Target: a maximum zone-centre phonon frequency without LO shift of 422.70 cm⁻¹, within 20.00 cm⁻¹. Candidates: 14 crystals that contain indium. Method: PET-MAD-S 1.6 in UPET, one candidate at a time. The table lists the mean nearest-neighbour distance of each candidate from earlier calculations.

```
candidate,mean nearest-neighbour distance (Å)
Ga2InSb3 (Imm2),2.6822
Al2In4As5P (P3m1),2.5229
AlIn3B2N6 (Cm),1.7366
ScInAu2F6 (Fm-3m),2.2553
In8CuAg3 (C222),2.8589
LiIn3 (Cu3Au type),3.1835
Al3GaInSb5 (Imm2),2.6902
Al5In2As7 (I-4m2),2.4900
Ca3Zr3In2N2 (P-4m2),2.4891
AlIn2SbN2 (I-4m2),2.2131
Y2ScInN4 (Cm),2.3177
In2CS (R-3m),2.4834
GaIn2SbAs2 (I4mm),2.7216
InCu2Ag (P3m1),2.6381
```

Among crystals that contain indium, a larger mean nearest-neighbour distance mostly goes with a lower maximum zone-centre phonon frequency without LO shift. Earlier results show this, and the search uses it. We start with LiIn3. It gives 240.87 cm⁻¹. This falls short. The next candidate, In8CuAg3, has a smaller mean nearest-neighbour distance of 2.8589 Å. Its result is 182.06 cm⁻¹. In8CuAg3 goes the wrong way. The mean nearest-neighbour distance alone does not decide the result. We continue. Since the result was below the target, I moved to Al2In4As5P, with a smaller mean nearest-neighbour distance of 2.5229 Å, and got 419.73 cm⁻¹. The search is complete. This is the crystal it was looking for.